# Selection from crystals of space group C2/m by minimum direct gap

The aim is to find, among 11 crystals of space group C2/m, one with a minimum direct gap of 5.47 eV, within 0.20 eV. Candidates are calculated one by one with PBE0@PBE in GPAW. The structures used here come from an earlier relaxation with PBEsol.

The following table gives the known mean atomic mass of every candidate.

```
candidate  mean atomic mass (u)
LiAu7O4                  120.81
Sr2ZnTeO6                 46.42
AlInO3                    37.96
LiNbO3                    29.57
Si3GeO8                   23.74
Rb2K3Cl5                  46.55
Sr2MgB2O6                 28.83
InBiO3                    74.36
LiBiO3                    52.78
In2Si2O7                  36.16
Sr2MgTeO6                 42.31
```

Trend from earlier results, limited to crystals of space group C2/m: higher mean atomic mass, mostly smaller minimum direct gap. Candidates are picked accordingly.

Run 1 is LiNbO3. Its minimum direct gap is 6.44 eV.

This is too high, so the next candidate has a higher mean atomic mass: Sr2ZnTeO6, with 46.42 u. It gives 3.97 eV.

The straight line through the last two results reaches the target at a mean atomic mass of about 36.19 u, and In2Si2O7 (36.16 u) is closest among those left. It gives 5.47 eV.

It matches the target of 5.47 eV. Search complete after three runs.